Which of 13 crystals that contain sulfur has a minimum direct gap of 1.179 eV, within 0.070 eV? The minimum direct gap is calculated for one candidate at a time, with r2SCAN+D3(BJ) in the unnamed code. For every candidate, the mean atomic mass is known in advance and given below.

```
candidate,structure,mean atomic mass (u)
ZrHf3Se3S5,Cm,85.33
In4Se3S,P3m1,91.03
H16C11S2,P-1,7.32
As2S3,C2/m,49.20
CeSO,half-Heusler,62.73
MoSnS4,P-6m2,57.15
NbSbS4,I-4,57.15
ScGaAu2S4,P-3m1,79.61
Sn3Se5S,Cm,87.01
GaInS3,Cmc2_1,56.14
W4TeS7,P3m1,90.62
BiSbTe2S,R3m,123.60
H2C10SO2F4,P-1,13.80
```

Earlier results for crystals that contain sulfur show that those with a higher mean atomic mass mostly have a smaller minimum direct gap. This guides the choice of candidates. Calculating H16C11S2 first gives a minimum direct gap of 1.960 eV. Too high. A higher mean atomic mass should help, so As2S3 (49.20 u) comes next and yields 1.158 eV. This crystal is the one that was looked for, and the search ends here.